Candidates from a set of 12 crystals that contain lithium are calculated in turn, with LDA in Quantum ESPRESSO, until one has a refractive index within 0.040 of 1.405.

Earlier calculations provide the following band gap for the candidates.

| candidate | structure | band gap (eV) |
|---|---|---|
| LiCl | rock salt | 6.481 |
| LiF | zinc blende | 7.995 |
| SrLi2GeS4 | I-42m | 1.850 |
| Li4I3Br | Pm-3m | 3.959 |
| LiF | rock salt | 9.772 |
| Li4H3I | Pm-3m | 3.430 |
| LiTaO3 | R3c | 3.780 |
| LiBr | CsCl type | 3.074 |
| LiI | CsCl type | 2.012 |
| LiNbO3 | R3c | 3.475 |
| LiF | wurtzite | 7.876 |
| LiAlO2 | R-3m | 6.763 |

Earlier results for crystals that contain lithium show that those with a larger band gap mostly have a lower refractive index. This guides the choice.

1. LiCl is calculated first and gives a refractive index of 1.786.
2. Since the value is too high, the search moves to a larger band gap. LiF (zinc blende), with 7.995 eV, gives 1.392.

The result matches the target of 1.405 within the tolerance. This crystal is the one looked for.